Finding the biaxial strain in the (001) plane at which CdTe (zinc blende) reaches a target band gap

Using PBE in ABINIT, we search for the biaxial strain in the (001) plane at which the band gap of CdTe (zinc blende) equals 0.56 eV to within 0.01 eV. The only settings at which we can run the calculation are 0, +0.5, +1 and +1.5 %.

We begin at 0 %, where the calculation yields 0.58 eV.
A value that is too high at an end of the range tells us which way to go, since settings exist on one side only. The next step is +0.5 %, and this run gives 0.55 eV.
Since this is within the tolerance of the target, the search ends at this point.
To reach exactly 0.56 eV, interpolation between the runs indicates a setting of about +0.333 %.